Goal: the pressure at which CaO (rock salt) has a density of 3.72 g/cm³, within 0.02 g/cm³. Calculations with PBEsol in VASP 6.6.1. The settings are limited to 0, 4, 8 and 12 GPa.

First run at 0 GPa: 3.42 g/cm³.

Value too low. Because pressure raises the density, the search moves to 4 GPa. Result: 3.53 g/cm³.

The last two points, joined by a straight line, give about 10.9 GPa. Closest available is 12 GPa, giving 3.73 g/cm³.

This is within tolerance, and the search ends after three runs.